Computational screening of films that contain phosphorus by work function

The aim is a work function of 4.85 eV (within 0.04 eV) among 11 films that contain phosphorus. PBEsol calculations in GPAW treat one candidate at a time. Previously calculated values of the mean nearest-neighbour distance for all candidates are collected in the table that follows.

\begin{tabular}{lrrr}
\hline
candidate & crystal structure & film & mean nearest-neighbour distance (Å) \\
\hline
InSn2P3(100) & – & 12 Å, In at the surface & 2.6000 \\
Li2AuP(0001) & P6\_3/mmc & 7.7 Å & 2.5093 \\
As3P(10-11) & R-3m & 16.2 Å & 2.4047 \\
AlB2AsP2(010) & Imm2 & 6.9 Å & 2.0546 \\
Mn3BP2(100) & – & 8 Å, B at the surface & 2.1505 \\
TaNbP2(110) & Pmm2 & 10.5 Å & 2.4665 \\
AlIn4SbP4(100) & I-4 & 4.7 Å & 2.4913 \\
BeGeAsP(11-20) & R3m & 5.6 Å & 2.2197 \\
InP(110) & rock salt & 3.9 Å & 2.5302 \\
RuP(100) & – & 8 Å, P at the surface & 2.3150 \\
Ga2AsP(11-20) & R3m & 6.0 Å & 2.3596 \\
\hline
\end{tabular}

Guided by earlier results for films that contain phosphorus, in which a larger mean nearest-neighbour distance mostly accompanies a smaller work function, the search picks candidates accordingly.

The calculation for InSn2P3(100) comes first and returns 4.56 eV. A smaller mean nearest-neighbour distance is needed, and InP(110) (2.5302 Å) is calculated next, returning 4.68 eV. A straight line through the last two results puts the target at a mean nearest-neighbour distance of about 2.4313 Å. Closest among those left is As3P(10-11) (2.4047 Å), which gives 4.43 eV. With As3P(10-11), the rule of thumb based on mean nearest-neighbour distance fails, and the result moves away from the target. The search continues. Next is RuP(100), whose mean nearest-neighbour distance of 2.3150 Å is smaller. Its result is 5.00 eV. From a straight line through the two latest points, the target lies near a mean nearest-neighbour distance of 2.3386 Å. We calculate Ga2AsP(11-20), at 2.3596 Å, and obtain 4.86 eV. Matching the target of 4.85 eV, this crystal is the one sought, found after five runs.